Task: among 10 crystals of four elements, locate one whose band gap lies within 0.09 eV of 2.61 eV. Each candidate gets its own LDA calculation in GPAW 26.7.0 with local orbitals. We take structures that were relaxed beforehand with PBEsol, not with the method of these calculations.

The table below gives the mean atomic mass, known in advance, for each candidate.

| candidate | structure | mean atomic mass (u) |
|---|---|---|
| GaIn2BN4 | Pm | 45.78 |
| Li5PS4Cl2 | Amm2 | 22.07 |
| AlGa5As2N4 | P3m1 | 48.46 |
| Al3Ga2InSb6 | Pm | 88.81 |
| Si2GeSnO8 | P-1 | 31.29 |
| Zr2SiGeO8 | Cmm2 | 34.26 |
| GaInSbAs | P2 | 95.31 |
| LiAgPtSn | F-43m | 107.15 |
| CdSn2Pb3Se6 | Cmmm | 120.44 |
| CaGaInTe4 | I-4 | 105.00 |

Among crystals of four elements, a higher mean atomic mass mostly goes with a smaller band gap, according to earlier results. The search uses this to pick candidates.

The calculation for AlGa5As2N4, our first pick, gives 0.00 eV. Too low. We pick Li5PS4Cl2 with a lower mean atomic mass of 22.07 u and obtain 2.65 eV. This is the crystal we want, and the search ends.